Here we look for a crystal with a longitudinal speed of sound of 7.3 km/s, within 0.1 km/s, among 10 crystals that contain rubidium. One candidate at a time is calculated with PBEsol using Quantum ESPRESSO 7.5.

Here is the mean nearest-neighbour distance of every candidate, taken from earlier calculations:

| candidate | structure | mean nearest-neighbour distance (Å) |
|---|---|---|
| RbMnSb | P4/nmm | 2.999 |
| CsRbI2 | P4/mmm | 3.741 |
| Rb4ClF3 | Pm-3m | 2.975 |
| RbIO3 | R3m | 2.089 |
| Rb3LiI4 | Pm-3m | 3.541 |
| RbAgBr2 | P4/mmm | 3.120 |
| Rb2TaNbO6 | P4/mmm | 2.174 |
| RbKBr2 | P4/mmm | 3.349 |
| RbKF2 | P4/mmm | 2.732 |
| RbKCl2 | P4/mmm | 3.198 |

What do earlier results for crystals that contain rubidium tell us? Mostly, a larger mean nearest-neighbour distance goes together with a lower longitudinal speed of sound, and we will let this guide the choice.

1. Starting with RbKCl2, the calculation yields 3.5 km/s.
2. This is too low, so a crystal with a smaller mean nearest-neighbour distance is taken next: Rb2TaNbO6, with 2.174 Å. It gives 7.3 km/s.

This is the crystal we were looking for, so the search is finished.